At which pressure does the elastic constant C11 of MoSi2 (I4/mmm) come to 450.6 GPa, within 2.0 GPa? This is determined here with PBEsol calculations carried out in VASP 6.6.1. It should be kept in mind that the runs are restricted to the settings 0, 1.5, 3, 4.5 and 6 GPa.

As a starting point, a run at 0 GPa yields 415.5 GPa. The search began at one of the two extreme settings, and the value obtained there was too low. This leaves only the settings on a single side as options, and 3 GPa was run next. It gave 433.0 GPa. A straight line through the last two results reaches the target at about 6.0 GPa. The nearest available setting is 6 GPa, which gives 450.1 GPa. With this result the target of 450.6 GPa is met within the tolerance, and the search ends.